**Screening crystals of two elements by effective hole mass**

The question is which of 14 crystals of two elements reaches an effective hole mass of 0.27 mₑ, within 0.04 mₑ. I compute the candidates one by one with PBE+D4 in CP2K 2026.2.

For each candidate, the minimum direct gap is available from earlier calculations:

| candidate | minimum direct gap (eV) |
|---|---|
| InP (wurtzite) | 0.6 |
| CdS (wurtzite) | 1.2 |
| NaBr (rock salt) | 4.1 |
| CdS (zinc blende) | 1.1 |
| CdSe5 (Pmn2_1) | 0.4 |
| Li2Te (antifluorite) | 3.3 |
| Al2Se3 (R3) | 1.2 |
| Li2S (antifluorite) | 4.4 |
| Al2O3 (R3m) | 4.2 |
| GaAs (zinc blende) | 0.4 |
| BAs (zinc blende) | 3.3 |
| Li2O (antifluorite) | 5.4 |
| CdTe (wurtzite) | 0.7 |
| CdSe (wurtzite) | 0.6 |

I chose candidates with this in mind: among crystals of two elements, earlier results show that the effective hole mass is mostly larger where the minimum direct gap is larger.

CdSe comes first, and its effective hole mass is 0.18 mₑ.

The result is too low. I move to a larger minimum direct gap and try CdS (wurtzite) (1.2 eV), which gives 0.34 mₑ.

The result is too high. I move to a smaller minimum direct gap and try CdTe (0.7 eV), which gives 0.17 mₑ.

Drawing a straight line through the last two results, I expect the target at a minimum direct gap of about 1.0 eV. CdS (zinc blende), with 1.1 eV, is nearest and gives 0.28 mₑ.

It matches the target of 0.27 mₑ, so the search ends with this crystal.